Using PBEsol in Quantum ESPRESSO, I searched for the pressure at which the lattice parameter c of CrMo3CN3 (Pm) equals 5.5665 Å, within a tolerance of 0.0010 Å. Runs are possible only at the following settings: 0, 1.5, 3 and 6 GPa.

At 0 GPa, the first calculation gave 5.5803 Å. With the result too high, I relied on the fact that pressure usually shortens the lattice parameters. That points towards 1.5 GPa, which gave 5.5732 Å. On a straight line through the two latest runs, the target falls at about 2.9 GPa. The run at 3 GPa, the closest available, gave 5.5660 Å. As this is within the tolerance, no further runs were needed. The search took three runs in total.